**Which strain along [1-100] under uniaxial stress brings GeC (R-3m) to the wanted minimum direct gap**

Here is how I looked for the strain along [1-100] under uniaxial stress that brings the minimum direct gap of GeC (R-3m) to 2.238 eV, within 0.020 eV. All runs used HSEsol in VASP. Before these calculations, I relaxed the structures with PBEsol. Keep in mind that the calculations can only be done at 0, +1, +2 and +3 %.

Starting at +3 %, the calculation gave 2.071 eV. After the first result came back too low at an end of the range, the search could only go one way. +1 % was next in line and returned 2.411 eV. The last two runs, joined by a straight line, point to roughly +2.0 %. I used +2 %, the closest available, and it gave 2.245 eV. This lands close enough to the target of 2.238 eV, and the search ended after three runs.